Among 16 crystals of space group Imm2, one is sought whose formation energy lies within 0.0400 eV/atom of −3.2649 eV/atom. The formation energy is obtained candidate by candidate from PBEsol calculations in VASP. The mean nearest-neighbour distance of each candidate is known from earlier calculations and is listed below.

| candidate | mean nearest-neighbour distance (Å) |
|---|---|
| AgSi2P3 | 2.26 |
| Nb2GeS | 2.52 |
| ZnCd4Se3S2 | 2.48 |
| Hf2Ti2NbC5 | 2.20 |
| YAl3InN5 | 2.08 |
| NbAg3Se4 | 2.51 |
| Co3NiRuSi10 | 2.31 |
| ZrHf2SiO8 | 1.91 |
| MgZn4Se4S | 2.42 |
| FePt | 2.62 |
| KLaSb | 3.30 |
| Ba2Ge3 | 2.83 |
| CaZn2SeS2 | 2.40 |
| Ga3SbAsP | 2.46 |
| Ti5NiSi3Ge3 | 2.43 |
| Cd2Hg3Te4Se | 2.75 |

For crystals of space group Imm2, earlier calculations indicate that the formation energy is mostly higher where the mean nearest-neighbour distance is larger. The selection of candidates follows this trend.

The search begins with NbAg3Se4, which gives −0.2272 eV/atom.

The value lies above the target, so ZrHf2SiO8, whose mean nearest-neighbour distance of 1.91 Å is smaller, is calculated next, giving −3.2900 eV/atom.

With the target of −3.2649 eV/atom met within the tolerance, the search ends here, after two runs, with this crystal.